Finding the biaxial strain in the (001) plane that gives Si2GeO6 (C2) a set volume per atom

Task: find the biaxial strain in the (001) plane at which the volume per atom of Si2GeO6 (C2) reaches 13.20 Å³ within 0.04 Å³, using PET-MAD-S 1.6 calculations in UPET. The available settings are -2, -1, 0, +1 and +2 %, and no others.

A first run at 0 % yields 13.00 Å³.
Stretching a crystal usually gives it more volume. With the value too low, the search moves to +1 %, which gives 13.20 Å³.
This matches 13.20 Å³ within the tolerance. The search ends after two runs.